Among 14 crystals that contain tungsten, one with a transverse speed of sound of 2.5 km/s (tolerance 0.1 km/s) is sought. Candidates are calculated one after the other with PET-OMAD-S in UPET.

The table below gives the mean nearest-neighbour distance of the candidates, as obtained in earlier calculations.

```
candidate            mean nearest-neighbour distance (Å)
TiWSi2C4 (P3m1)                                    1.925
Ti2WCN2 (Imm2)                                     2.088
WSeO6 (P4mm)                                       1.720
WMoO4 (Cmmm)                                       1.964
ReW2O9 (P-3m1)                                     1.878
PtWMo2 (P4/mmm)                                    2.771
WMoO6 (P4/nmm)                                     1.816
NbW2 (cubic Laves)                                 2.779
WSiAs (P4/nmm)                                     2.558
AlWPC (P3m1)                                       2.108
TiTa2WSi4Ge4 (C222)                                2.567
BaW2O6 (P-31m)                                     2.049
LiW2O6 (Fm-3m)                                     2.005
MgZn3W4N8 (C2/m)                                   2.125
```

Among crystals that contain tungsten, a larger mean nearest-neighbour distance has mostly gone together with a lower transverse speed of sound in earlier results. The search uses this as a guide.

A first calculation, for WSeO6, yields 3.4 km/s. To bring the value down, we go to a larger mean nearest-neighbour distance. The candidate AlWPC, at 2.108 Å, gives 2.5 km/s. This crystal is the one sought, and the search ends with two runs in total.